Adjusting pressure to reach a target volume per atom in YZr3HfAlN2 (P3m1)

A series of PBEsol calculations in VASP 6.6.1 was undertaken to establish the pressure at which the volume per atom of YZr3HfAlN2 (P3m1) lies within 0.1 Å³ of 16.7 Å³. The runs are restricted to 0, 5, 10 and 15 GPa, and no other settings are available.

The initial run was made at 0 GPa and produced 17.4 Å³. It is established that pressure lowers the volume per atom. Given that the value so far is too high, the next setting to examine is 10 GPa, and its result is 16.2 Å³.

A linear estimate from the last two results places the target at about 5.8 GPa. The run was made at 5 GPa, the closest setting available, and yielded 16.8 Å³. The search is therefore complete, having required three runs in total.